### Finding the biaxial strain in the (001) plane that gives ZnAl2P2I2 (C2) a chosen band gap

The question is what biaxial strain in the (001) plane brings the band gap of ZnAl2P2I2 (C2) to 1.68 eV, give or take 0.01 eV. It is settled by HSE06@PBE calculations in GPAW 26.7.0. Crystal structures were relaxed with PBE before these calculations. No setting other than -2, -1, 0, +1 and +2 % can be run.

At 0 %, the first calculation gives 1.78 eV.

The value is above the target. With only one run the direction is unclear, so -2 % is tried next, giving 1.90 eV.

The last two runs, joined by a straight line, point to about +1.7 %. The run is made at +2 %, the nearest setting, and gives 1.68 eV.

This is close enough, and the search ends.